A search was made for the biaxial strain in the (001) plane that brought the in-plane stress of Ba2LaCu3O7 (Pmmm) to -9.311 GPa, within 0.800 GPa, using calculations with r2SCAN in VASP. Only the settings -3, -1.5, +1.5 and +3 % were accessible to the calculations.

The initial setting was +3 %, for which 7.304 GPa was obtained. The current value was too high, and because more stretching needs more tensile stress, the search turned to the side this implied. At -1.5 % the result was -4.451 GPa. Drawing a straight line through the two most recent results gave an estimate of about -3.4 %. At -3 %, the nearest setting available, the value was -9.581 GPa. The value was within the tolerance, so the search concluded after three runs.